## Tuning the lattice parameter c of Mg5ZnO6 (C2/m) by share of Mg replaced by Au

Goal: find the share of Mg replaced by Au at which the lattice parameter c of Mg5ZnO6 (C2/m) equals 6.304 Å to within 0.020 Å. Method: PBEsol calculations in VASP 6.6.1. Runs can be done at 0, 6.67, 10 and 20 %, and at no other setting.

Starting at 10 %, the calculation gives 6.075 Å. This is too low. One run does not show which direction to go, so a second run is made at 0 %. It gives 5.967 Å. That step was in the wrong direction. A run at 20 %, on the other side, gives 6.302 Å. The value is close enough to the target of 6.304 Å, so no further run is needed.